Among 11 crystals of space group Cmcm, I am looking for one with a linear thermal expansion coefficient at 300 K of 28.72 ×10⁻⁶/K, within 0.90 ×10⁻⁶/K. I calculate the linear thermal expansion coefficient at 300 K one candidate at a time with PBEsol in VASP. Before choosing, I collected the formation energy of each candidate from earlier calculations, as shown in the following table.

```
candidate  formation energy (eV/atom)
TiSi2                           -0.67
VGaO4                           -2.20
YGa                             -0.70
CrB                             -0.58
VInO4                           -2.12
ScSi                            -0.91
CdSO4                           -1.45
VAlO4                           -2.69
TiSi                            -0.85
InI                             -0.59
K2CuP                           -0.32
```

Earlier results for crystals of space group Cmcm indicate that the linear thermal expansion coefficient at 300 K tends to be larger when the formation energy is higher, so I chose candidates with this in mind.

1. The first calculation, for VAlO4, gives 5.73 ×10⁻⁶/K.
2. The value is below the target. I therefore chose ScSi, with its higher formation energy of -0.91 eV/atom, and got 8.78 ×10⁻⁶/K.
3. The value is too low. So the next pick is K2CuP, whose formation energy is higher, at -0.32 eV/atom. It gives 29.10 ×10⁻⁶/K.

I therefore ended the search here, since this is the crystal I set out to find.